Search over biaxial strain in the (0001) plane for a chosen in-plane stress in ZnO (wurtzite)

Runs with PBEsol in SIESTA are used to locate the biaxial strain in the (0001) plane at which the in-plane stress of ZnO (wurtzite) equals 2.7 GPa, within 0.3 GPa. Only the following settings are open for runs: -1.5, -0.75, +0.75 and +1.5 %.

First run at +1.5 %: 3.3 GPa. Current value: too high. Since more stretching needs more tensile stress, the next setting is -0.75 %. Result: -1.4 GPa.

Target bracketed by -0.75 % and +1.5 %. Run at +0.75 % gives 2.0 GPa. The target 2.7 GPa falls between the results of the neighbouring settings +0.75 % and +1.5 %. Neither is within tolerance. Best available: +1.5 %, 3.3 GPa. By linear interpolation the target would be reached near +1.15 %.

Runs, in chronological order:

```
strain (%)  in-plane stress (GPa)
1.5                           3.3
-0.75                        -1.4
0.75                          2.0
```